## A target mean nearest-neighbour distance among crystals of space group R3m

Among 16 crystals of space group R3m, the task is to find a crystal whose mean nearest-neighbour distance is 1.649 Å to within 0.040 Å. The mean nearest-neighbour distance is calculated with PET-MAD-S 1.6, in UPET, candidate by candidate. Each candidate's mean atomic mass is known in advance:

```
candidate    mean atomic mass (u)
TaSiGe2                     88.57
AlIn4Sb3As2                100.14
MgSnP2                      51.24
AgAuBr2                    116.16
TiSi8SnC10                  25.57
HfTi3As3C                   69.86
In4SbAs2P                   95.23
Ge2SnN4                     45.71
B5P2N3                      15.80
TiTa2NbN4                   69.84
AlInB2N4                    27.43
LuAuPF                     105.48
KTaS3                       63.25
AlIn4As2N3                  67.81
Hf2Si3Ge3C2                 68.31
GaIn4As2N3                  72.09
```

Earlier results for crystals of space group R3m show that those with a higher mean atomic mass mostly have a larger mean nearest-neighbour distance, which guides the choice.

Candidate one is HfTi3As3C: 2.460 Å.

Above target. Next is B5P2N3, whose mean atomic mass is lower, at 15.80 u. It returns 1.648 Å.

The result for B5P2N3, 1.648 Å, meets the target of 1.649 Å.